# Progress on adjusting share of As replaced by P to bring the lattice parameter c of Ga5InSb3As3 (Cm) to a target value

At which share of As replaced by P does Ga5InSb3As3 (Cm) reach a lattice parameter c of 12.11 Å, within 0.01 Å? We settle this with SevenNet-l3i5 calculations done in SevenNet. The setup allows runs at 0, 33.3, 66.7 and 100 % only, and nothing in between.

Our first calculation was done at 100 %. It gives 11.88 Å. The first run already used the setting at the end of the range, and its value came out too low. Only settings on one side remain, so the next run used 33.3 %, which gave 12.04 Å. A straight line through the last two runs reaches the target at about 4 %. The nearest setting available is 0 %, and it gives 12.11 Å. That meets the target of 12.11 Å within the tolerance, which ends the search after three runs.